### Searching crystals that contain selenium for a target static permittivity

The search covers 10 crystals that contain selenium and seeks a static permittivity of 8.8, within 0.3, using PBEsol in VASP for one candidate after another. Each candidate already has a calculated band gap from earlier work, listed here:

```
candidate   structure  band gap (eV)
Be4Se3S         P-43m          2.383
Al2Au2SeS3         C2          1.603
Na4SeS           Pmmn          2.098
CsKMgSe2        P-4m2          1.491
Sr3CaSe4        Pm-3m          1.987
LaSeF        P6_3/mmc          1.560
Rb6Te2Se         Immm          1.853
Mg2Zn3SeS4      I-4m2          2.300
Na2ZnSe2         Ibam          1.833
BPSe4             I-4          0.912
```

Earlier results for crystals that contain selenium show that those with a larger band gap mostly have a lower static permittivity. This guides the choice of candidates.

The first result, for BPSe4, is 10.1.

The result exceeds the target. The search moves to a larger band gap and takes CsKMgSe2 (1.491 eV), which gives 8.7.

This matches the target of 8.8, and the search ends after two runs.